Searching films with (11-20) faces for a target maximum atomic spin moment

Task: find which of 9 films with (11-20) faces has a maximum atomic spin moment of 1.700 μB within 0.080 μB, calculating the maximum atomic spin moment with PBEsol in GPAW for one candidate at a time.

Mean nearest-neighbour distance for each candidate, from earlier calculations:

```
candidate        crystal structure                    film  mean nearest-neighbour distance (Å)
V2SeS(11-20)                     –   7 Å, S at the surface                                 2.38
Co3Ge2(11-20)                P-6m2                   5.8 Å                                 2.35
CoCu2(11-20)             CdI2 type                   5.0 Å                                 2.38
NaCrS2(11-20)                P-3m1                   7.0 Å                                 2.40
Mn2BiAs(11-20)               P-6m2                   3.8 Å                                 2.47
V2PSe(11-20)                     –   7 Å, P at the surface                                 2.36
ZnCrTe2(11-20)                R-3m                   7.9 Å                                 2.67
Al2CoCu3(11-20)               R-3m                   5.8 Å                                 2.33
TiV2N3(11-20)                    –  8 Å, Ti at the surface                                 2.00
```

The choice is guided by earlier results for films with (11-20) faces: a larger mean nearest-neighbour distance mostly means a larger maximum atomic spin moment.

The first run, for NaCrS2(11-20), gives 2.737 μB. To come down, the search turns to a smaller mean nearest-neighbour distance: Al2CoCu3(11-20) (mean nearest-neighbour distance 2.33 Å) yields 1.229 μB. The last two results, joined by a straight line, point to a mean nearest-neighbour distance near 2.35 Å. Co3Ge2(11-20), at 2.35 Å, comes nearest and gives 1.060 μB. Co3Ge2(11-20) moves away from the target, so mean nearest-neighbour distance is not the only factor. Continuing. To raise the result, V2SeS(11-20) is tried, with a larger mean nearest-neighbour distance of 2.38 Å. It gives 1.746 μB. So this crystal is the one sought.